Among 14 sheets that contain vanadium, we want the one that reaches a work function of 5.129 eV, within 0.050 eV. We compute the work function with PBE in GPAW, one crystal after another.

From earlier calculations we already have the mean nearest-neighbour distance of each candidate, and we put them in a table.

\begin{tabular}{lr}
\hline
candidate & mean nearest-neighbour distance (Å) \\
\hline
VTe2 & 2.7046 \\
VCrBr6 & 2.5257 \\
VSe2 & 2.4972 \\
VS2 & 2.3699 \\
V2SnS6 & 2.4227 \\
VMoSe4 & 2.5125 \\
VGe2As & 2.5069 \\
ZrTiVS6 & 2.4244 \\
HfVPTe2 & 2.6049 \\
VSnSe3S & 2.4839 \\
VRhSn2Te6 & 2.7337 \\
ZrHfVSe6 & 2.6087 \\
V2ReMoS8 & 2.3651 \\
TaVSe2S2 & 2.4592 \\
\hline
\end{tabular}

Earlier results for sheets that contain vanadium show that those with a larger mean nearest-neighbour distance mostly have a smaller work function. We use that to pick which candidate to try.

Our first calculation, for VS2, gives a work function of 5.510 eV. Since we're above the target, we try TaVSe2S2, with its larger mean nearest-neighbour distance of 2.4592 Å. It gives 5.123 eV. That is the one we want, so we stop the search after two runs.